This section determines, by r2SCAN calculations in GPAW, the pressure that brings the lattice parameter a of Nb3Si (Pm-3n) to 5.0449 Å within 0.0030 Å. Only the settings 0, 2, 4, 6 and 8 GPa can be computed.

A first calculation at 0 GPa returns 5.0969 Å.

The current result is too high, and pressure usually shortens the lattice parameters. The search therefore moves to 4 GPa. Result: 5.0620 Å.

A straight line through the two most recent runs puts the target at roughly 6.0 GPa. The next run uses 6 GPa, the closest possible setting, and yields 5.0457 Å.

With this result the target of 5.0449 Å is reached within the tolerance, and the search stops.